Goal: find the biaxial strain in the (0001) plane at which the band gap of LuY3O6 (R3) reaches 4.0 eV, within 0.1 eV. Calculations with PBE in VASP 6.6.1 answer this. Possible settings: 0, +1.2, +2.4 and +3.6 % only.

Starting at 0 %: 4.4 eV. First run at an end of the range: too high. Remaining settings all lie on one side, and +2.4 % is next, with 4.0 eV. Target reached within the tolerance after two runs, so no further runs are needed.